Which biaxial strain in the (111) plane gives NaBr (rock salt) a strain normal to the plane of 0.669 %, within 0.100 %? We find out by calculation with PBE in VASP 6.6.1. Only the settings -1.5, -0.75, +0.75 and +1.5 % are open to us.

First run: at +1.5 %, the result is -1.246 %.

At this point the value is too low. A known fact helps here: a crystal that is stretched in a plane usually gets thinner across it. It points the search toward +0.75 %. The value for +0.75 % is -0.623 %.

The last two runs define a straight line. That line hits the target at roughly -0.81 %. The run at -0.75 %, the nearest setting, gives 0.619 %.

With 0.619 % at -0.75 %, the target of 0.669 % is met. The search ends after three runs.